To find which of 10 crystals that contain germanium has a minimum direct gap of 0.484 eV within 0.100 eV, calculations with PBE in Quantum ESPRESSO were carried out candidate by candidate.

Earlier calculations have provided the mean nearest-neighbour distance for each candidate. These values are given below.

```
candidate,structure,mean nearest-neighbour distance (Å)
HfGe5N8,F-43m,1.99
MgGeO3,R32,1.95
GeSiC2,P6_3mc,1.92
Ge2PbTe3,P-3m1,3.06
SiGeO4,I4_1md,1.80
MgGeO3,I4/mcm,1.95
Mg2SiGeN4,Pc,1.87
HfTi2GeO8,P422,1.93
SiGe3O8,P2,1.84
GeSnO3,Amm2,1.98
```

For crystals that contain germanium, earlier results indicate that the minimum direct gap is mostly smaller where the mean nearest-neighbour distance is larger. This was taken into account when the candidates were chosen.

The calculation for MgGeO3 (I4/mcm), taken first, gave 2.234 eV. Too high a result led to the choice of a crystal with a larger mean nearest-neighbour distance, namely Ge2PbTe3 (3.06 Å), which yielded 0.549 eV. This crystal is thus the one that was looked for, and no further candidates were calculated.